Which of the crystals of three elements has the wanted minimum direct gap

Which of these 12 crystals of three elements has a minimum direct gap of 2.13 eV, within 0.10 eV? The minimum direct gap is calculated with PBE in ABINIT, one candidate at a time. All calculations start from structures that had already been relaxed with PBEsol.

For every candidate, the mean atomic mass is known in advance. Here it is:

```
candidate         mean atomic mass (u)
Rb2SnCl6 (Fm-3m)                 55.82
InAlSb2 (P3m1)                   96.33
Cd2SeS (Pmn2_1)                  83.96
Zn3CdO4 (Cm)                     46.57
Cd5HgTe6 (P3m1)                 127.35
CaZrO3 (P4mm)                    35.86
AlGaO3 (R3m)                     28.94
HfSi3O8 (Cmmm)                   32.56
Al4GaP5 (R3m)                    33.25
Sc2Br3Cl3 (Pm)                   54.50
MgCdS2 (R3m)                     50.21
PbZrO3 (P4mm)                    69.28
```

In earlier results for crystals of three elements, the ones with a higher mean atomic mass mostly had a smaller minimum direct gap. This serves as a guide for the search.

The first candidate is AlGaO3, and its minimum direct gap comes out as 2.77 eV. Too high. Moving to a higher mean atomic mass, the next choice is Zn3CdO4 (46.57 u), which yields 0.35 eV. From a straight line through the last two points, the target corresponds to a mean atomic mass of roughly 33.60 u. Among the remaining crystals, Al4GaP5 with 33.25 u comes closest. It gives 2.18 eV. So this is the crystal in question, and the search stops after three runs.